This search covers 11 crystals that contain fluorine. The goal is a band gap of 1.03 eV, within 0.04 eV. Each candidate is calculated in turn with LDA (VWN) in FLEUR. Geometries were taken from a PBE+D3(BJ) relaxation done beforehand. The mean atomic mass is already known for each candidate. It is listed below.

```
candidate  structure  mean atomic mass (u)
SrBiS2F       P4/nmm                  75.9
BaBiS2F       P4/nmm                  85.9
VAsF            P3m1                  48.3
AuBiAsF         P3m1                 125.0
CaClF           P3m1                  31.5
AuBiPF          P3m1                 114.0
Ti2BrN2F        Pmm2                  37.1
K4SrSe2F2     P4/mmm                  48.9
SnSbF          P-6m2                  86.5
LuAgPF           R3m                  83.2
InAgCl2F2       P4mm                  55.3
```

Candidates are chosen with one trend in mind. In earlier results for crystals that contain fluorine, those with a higher mean atomic mass mostly show a smaller band gap. The search starts with SrBiS2F. The result is 0.77 eV. The result is below the target. The next candidate should have a lower mean atomic mass. That is InAgCl2F2, at 55.3 u, which gives 0.00 eV. InAgCl2F2 did not follow the tendency. Its result is further from the target. The mean atomic mass is not the whole story, and the search goes on. A crystal with a lower mean atomic mass is required, as the last value is too low. CaClF, whose mean atomic mass is 31.5 u, yields 4.46 eV. A linear estimate from the last two results points to a mean atomic mass near 49.8 u. The closest remaining candidate is K4SrSe2F2 (48.9 u). Its result is 1.05 eV. This matches the target of 1.03 eV within the tolerance. The search ends with this crystal.